**Which of the crystals of space group Cmc2_1 that contain nitrogen has the wanted band gap**

The target is a band gap of 2.98 eV, within 0.10 eV, and the candidates are 9 crystals of space group Cmc2_1 that contain nitrogen. Calculations with PBE in the unnamed code are run for one of them at a time. Before choosing, we list the volume per atom of each candidate, which earlier calculations have already provided.

```
candidate  volume per atom (Å³)
MgGe2N3                   12.72
Al2GaN3                   11.01
Al3BN2                    11.78
Al2InN3                   12.16
ScAl2N3                   11.74
ScGa2N3                   12.64
Si3N2                     14.05
Mg2GeN3                   12.53
CaGe2N3                   13.96
```

Earlier results for crystals of space group Cmc2_1 that contain nitrogen show that those with a larger volume per atom mostly have a smaller band gap, and this guides the choice.

We start with Al3BN2, which gives 0.19 eV. We are below the target, so we move to a smaller volume per atom and take Al2GaN3 (11.01 Å³). The result is 3.23 eV. Too high. The next candidate, ScAl2N3, has a larger volume per atom of 11.74 Å³ and gives 2.99 eV. This is the crystal we were looking for, and the search ends here.